At which strain along [001] under uniaxial stress does WMo2 (Fmmm) reach a volume per atom of 15.823 Å³, within 0.010 Å³? We settle this with EAM calculations done in LAMMPS 22 Jul 2025. Only the settings -2, -1, 0, +1 and +2 % are available for runs.

The first run, at -2 %, gives 15.643 Å³. Our current value was too low. Physics helps here: stretching a crystal usually gives it more volume. That fixes the side of the next setting, -1 %, and the run there gave 15.700 Å³. The last two runs define a straight line that crosses the target at about +1.2 %. At +1 %, the closest setting we can use, the result is 15.825 Å³. This result is inside the tolerance, so the search is complete.